A target formation energy among crystals that contain tungsten

The aim is to find, among 8 crystals that contain tungsten, one with a formation energy of −0.5084 eV/atom to within 0.0300 eV/atom. Each candidate was calculated in turn with rev-vdW-DF2 in Quantum ESPRESSO. The table gives the volume per atom of each candidate, taken from earlier calculations.

```
candidate    structure  volume per atom (Å³)
WMoS4            P-6m2                 17.99
WS3             P4/ncc                 24.23
Nb2W2Te3Se5       P3m1                 23.16
WSe2          P6_3/mmc                 20.63
Ti2WMoTe8        P-6m2                 26.33
Nb2WMoS8          Pmm2                 18.33
WSnTe4          Pmn2_1                 29.63
W3Se5S              Cm                 20.25
```

Going by earlier results for crystals that contain tungsten, candidates with a larger volume per atom should mostly have a higher formation energy, so the choice is made on that basis.

1. The search starts with WSnTe4, giving 0.0134 eV/atom.
2. Above the target, hence a smaller volume per atom: Nb2W2Te3Se5, with 23.16 Å³, gives −0.5003 eV/atom.

Nb2W2Te3Se5 meets the target with −0.5003 eV/atom, after two runs.